The target was a density of states near the Fermi level of 0.17 states/eV per atom for TiO (P-62m), with a tolerance of 0.01 states/eV per atom, and the setting to find was the share of Ti replaced by Zr. All runs used PBEsol in SIESTA 5.4.2. The crystal structures had been relaxed with PBE before these calculations. I was limited to runs at 0, 16.7, 50, 83.3 and 100 %, so no intermediate settings were tried.

The first run, at 0 %, gave 0.21 states/eV per atom. The result from the first run, made at an end setting, was too high. Because no setting existed past that end, the search could only continue in one direction, and 50 % gave 0.18 states/eV per atom. Since that was close enough to 0.17 states/eV per atom, no further runs were needed.